### Search over pressure for a target maximum atomic spin moment in VSnAs2Cl2 (P2/m)

To find the pressure at which the maximum atomic spin moment of VSnAs2Cl2 (P2/m) comes to 0.448 μB within 0.004 μB, we ran LDA calculations in VASP. The crystal structures had been relaxed with rVV10 before these calculations. The possible settings were 0, 0.5, 1, 1.5 and 2 GPa, and runs were restricted to these.

The search began at 0 GPa. The result was 0.515 μB. After the first run at the end of the range gave too high a value, the only settings left were on one side of it. We ran 1 GPa next. The result was 0.466 μB. The last two runs, joined by a straight line, pointed to about 1.37 GPa. The next run was at 1.5 GPa, the nearest available setting, and gave 0.449 μB. With that, the target was met and the search was closed.